Which of 8 films with (10-10) faces has an ionisation energy of 5.189 eV, within 0.070 eV? Candidates are calculated one after another with r2SCAN in VASP. The crystal structures were relaxed with PBEsol before these calculations.

The table below lists the band gap of every candidate, as obtained in earlier calculations.

| candidate | crystal structure | film | band gap (eV) |
|---|---|---|---|
| CdTe(10-10) | wurtzite | 15.9 Å | 1.612 |
| ScAl2N3(10-10) | – | 8 Å, Sc at the surface | 1.970 |
| SiGe5C6(10-10) | P31m | 14.3 Å | 0.378 |
| In3Sb2P(10-10) | – | 12 Å, P at the surface | 0.689 |
| BP(10-10) | wurtzite | 11.0 Å | 0.713 |
| K2Sn2SbAs(10-10) | – | 7 Å, Sb at the surface | 0.452 |
| Ga3As2P(10-10) | P6_3mc | 10.2 Å | 1.266 |
| GaN(10-10) | wurtzite | 11.0 Å | 1.971 |

For films with (10-10) faces, earlier calculations indicate that the ionisation energy is mostly higher where the band gap is larger. Candidates are selected with this in mind. The search starts with CdTe(10-10), for which 5.503 eV is obtained. The result is too high. Ga3As2P(10-10), whose band gap is smaller at 1.266 eV, follows and gives 5.152 eV. The search among the crystals ends here, since this one fulfils the condition.